## Isotropic strain needed to reach a target shortest interatomic distance in TiC (rock salt)

We look for the isotropic strain at which the shortest interatomic distance of TiC (rock salt) equals 2.229 Å, allowing a tolerance of 0.001 Å. The answer comes from calculations with r2SCAN in the unnamed code. Calculations are available only at the following settings: -2.38, -1.19, -0.8, 0, +2.86, +3.02 and +5.97 %.

The search starts at -2.38 %, and the value there is 2.112 Å. Because stretching the lattice lengthens the bonds, a result that is too low tells us which side to search on. The next run uses -0.8 % and gives 2.147 Å. From the last two runs, a linear estimate places the target at roughly +2.90 %. The next run is at +2.86 %, the closest available setting, and yields 2.226 Å. A straight line through the last two runs reaches the target at about +3.00 %. The nearest available setting is +3.02 %, which gives 2.229 Å. This is close enough to 2.229 Å to stop, after four runs in total.